Suppose we want the density of states near the Fermi level of Ti3Co2NiSi3 (Amm2) to be 0.78 states/eV per atom, within 0.01 states/eV per atom. At which strain along [100] under uniaxial stress does this happen? We find out through calculations with PBEsol, run in GPAW. Only -3, -1.5, 0, +1.5 and +3 % are available as settings for the runs, and any answer must be chosen from among them.

A first run at 0 % gives us 0.74 states/eV per atom. That lies below the target, and one run alone cannot tell us the direction. A second run at +3 % gives 0.71 states/eV per atom. A linear estimate from the last two runs points to roughly -4.0 %. The nearest setting we can use is -3 %, which gives 0.83 states/eV per atom. Since the results at -3 % and 0 % fall on either side of the target, we try -1.5 %, a setting between the two, and get 0.78 states/eV per atom. This is close enough to 0.78 states/eV per atom to count as a match, so no further runs are needed. In total we made four runs.